At which pressure does the density of Cd3Ni4Ge3 (P2/m) come to 8.9 g/cm³, within 0.1 g/cm³? We find out with PET-OMat-S in UPET. We can run the calculation only at 0, 5, 10, 15 and 20 GPa.

At 0 GPa the calculation gives 8.2 g/cm³.

Physics points the way here: pressure raises the density. With the value too low, we pick 10 GPa. The result is 8.8 g/cm³.

This is close enough. We end the search here.